For 12 crystals of three elements, HSE06+D3(BJ) calculations in VASP 6.6.1 determine the band gap one crystal at a time until one matches 9.0 eV within 0.2 eV. A prior relaxation with rVV10 provides the crystal structures for these calculations.

Below, we list the mean atomic mass that is already known for each candidate.

| candidate | structure | mean atomic mass (u) |
|---|---|---|
| Zn2HgS3 | P1 | 71 |
| H9C11O | P-1 | 7 |
| H3CF | P2_1/c | 7 |
| ZnHg2S3 | P1 | 94 |
| Te4H6C13 | P-1 | 29 |
| H6Se4C13 | P-1 | 21 |
| H12C20S | P-1 | 9 |
| H3CI | P2_1/c | 28 |
| Zn5HgS6 | P1 | 60 |
| CdHgO2 | Pmmn | 86 |
| H3CBr | P2_1/c | 19 |
| Ga4TeSe3 | Pm | 80 |

The search draws on a trend from earlier results: crystals of three elements with a higher mean atomic mass mostly have a smaller band gap.

For Zn5HgS6, the first candidate, the calculation yields 2.0 eV. To raise the value, the next candidate is H3CF, with a lower mean atomic mass of 7 u. It gives 8.9 eV. This crystal meets the target, and the search ends.